The question addressed here is at which strain along [010] under uniaxial stress the density of MgSn2O5 (Cmcm) reaches 5.434 g/cm³, within 0.004 g/cm³, and it is answered by rigid-ion Morse calculations in LAMMPS. Calculations are available only at -1, 0, +1 and +2 %, so the answer can be given only in terms of these settings.

A first calculation at +2 % gives a value of 5.404 g/cm³. The value obtained so far is too low, and since stretching a crystal usually lowers its density, the next run was placed at +1 %, which gave 5.433 g/cm³. This falls within the tolerance around the target of 5.434 g/cm³, so the search closes after two runs.